The question is which pressure brings the density of ScNi (CsCl type) to 6.04 g/cm³, within 0.02 g/cm³. Each run uses r2SCAN+rVV10 in VASP. Runs can be made at 0, 4, 8 and 12 GPa and at no other settings.

The search starts at 0 GPa and gets 5.55 g/cm³.

It is known that pressure raises the density. With the current value too low, the next setting is 8 GPa, giving 5.89 g/cm³.

On a straight line through the last two points, the target lies at about 11.5 GPa. A run at the nearest setting, 12 GPa, gives 6.04 g/cm³.

The result lies within tolerance, and the search is complete after three runs.